The task is to find, among 11 crystals that contain tungsten, one with an elastic constant C33 of 76.42 GPa (within 0.80 GPa). Candidates are calculated one by one using GFN1-xTB in tblite.

From earlier calculations, we already know the volume per atom of every candidate. The table lists them.

| candidate | volume per atom (Å³) |
|---|---|
| WSe2 (P6_3/mmc) | 18.8 |
| ZrW3Se5S3 (P3m1) | 19.2 |
| HfW3S8 (P-6m2) | 18.1 |
| NbWMo2S8 (P3m1) | 17.1 |
| NbW3S8 (P-6m2) | 16.9 |
| NbW3Se2S6 (P3m1) | 17.2 |
| W2SeS3 (P3m1) | 17.4 |
| NbWMo2S8 (P-6m2) | 17.2 |
| AgW3S3 (P6_3/m) | 16.9 |
| ZrWSe4 (P-6m2) | 21.3 |
| LiW3S6 (P-3m1) | 15.6 |

Earlier results for crystals that contain tungsten show that those with a larger volume per atom mostly have a lower elastic constant C33. We use this to choose the next candidate.

First up is NbW3S8, with an elastic constant C33 of 85.68 GPa. That is too high, so next is a crystal with a larger volume per atom. This is NbWMo2S8 (P3m1), at 17.1 Å³, and it gives 89.73 GPa. With NbWMo2S8 (P3m1) the result moved further from the target, so the volume per atom is only a rough guide. We continue. Since the result is too high, we turn to NbW3Se2S6, which has a larger volume per atom (17.2 Å³). It gives 92.34 GPa. Against the rule of thumb, NbW3Se2S6 ends up further from the target. The volume per atom is not the only thing that matters here. Since the result is too high, we turn to W2SeS3, which has a larger volume per atom (17.4 Å³). It gives 83.99 GPa. Since the result is too high, we turn to WSe2, which has a larger volume per atom (18.8 Å³). It gives 77.22 GPa. This crystal meets the target, and we stop.